Among 11 films with (110) faces that contain tungsten, one with a density of states near the Fermi level of 0.79 states/eV per atom, within 0.02 states/eV per atom, is sought. Each candidate gets a separate PBE calculation in GPAW 26.7.0. For each candidate, the mean nearest-neighbour distance from earlier calculations is as follows:

```
candidate         crystal structure                     film  mean nearest-neighbour distance (Å)
WMoSi3Ge(110)                  P4mm                    6.9 Å                               2.5411
WMoN2(110)                     I4mm                    8.0 Å                               2.0184
V3W2(110)                         –   11 Å, W at the surface                               2.5898
W2Si2GeC(110)                     –    9 Å, C at the surface                               2.2073
WMoSi4(110)                    Cmme                    3.9 Å                               2.4058
W2Si2GeSn(110)                    –   9 Å, Sn at the surface                               2.6139
Pt2W5Si5Ge3(110)                  –  12 Å, Pt at the surface                               2.6106
W(110)                          bcc                    6.8 Å                               2.7004
W5Si5Ge3C2(110)                   –   12 Å, C at the surface                               2.2965
Al4W(110)                      I4/m                    4.6 Å                               2.6623
Ta2W5Si5Ge3(110)                  –  12 Å, Ta at the surface                               2.5846
```

Among films with (110) faces that contain tungsten, earlier results link a larger mean nearest-neighbour distance to a higher density of states near the Fermi level in most cases. The search uses this. The first candidate is Pt2W5Si5Ge3(110), with a density of states near the Fermi level of 0.55 states/eV per atom. Since the result lies below the target, W(110) comes next, with a larger mean nearest-neighbour distance of 2.7004 Å. Its value is 0.91 states/eV per atom. Drawing a straight line through the two latest points gives a mean nearest-neighbour distance near 2.6705 Å, so Al4W(110) (2.6623 Å) is next. It gives 0.79 states/eV per atom. This crystal is the one sought, and the search ends.